### Looking through films that contain silicon for the right work function

In this example we search 10 films that contain silicon for one with a work function of 4.27 eV, within 0.05 eV. Each candidate's work function is calculated in turn with PBEsol in Quantum ESPRESSO.

Before we begin, it helps to look at the mean nearest-neighbour distance of each candidate, known from earlier calculations.

```
candidate        crystal structure                    film  mean nearest-neighbour distance (Å)
MoSiGe(110)                   I4mm                   4.6 Å                                 2.51
ZrNiSi2(100)                Pmn2_1                   7.7 Å                                 2.41
Mn3Si(110)                   Fm-3m                   7.9 Å                                 2.38
SrSi2(001)                  P4_332                   6.5 Å                                 2.61
CoRuSi2(110)                P4/mmm                   4.1 Å                                 2.36
Si6SnC(11-20)                  R3m                  11.2 Å                                 2.13
Si2As2O(010)                Cmc2_1                   9.5 Å                                 1.94
SrScSi2Sn2(010)               Amm2                   8.5 Å                                 2.83
HfSiO(100)                  P4/nmm                   8.2 Å                                 2.22
Ni2SiGe(100)                     –  9 Å, Ge at the surface                                 2.33
```

For films that contain silicon, earlier results suggest that the work function is mostly smaller where the mean nearest-neighbour distance is larger. This is our guide in choosing the next candidate.

The search starts with Ni2SiGe(100), for which we obtain 4.67 eV. Since the value is too high, we look for a larger mean nearest-neighbour distance. MoSiGe(110) has 2.51 Å, and its result is 4.31 eV. This is close enough, so this crystal is our answer after two runs.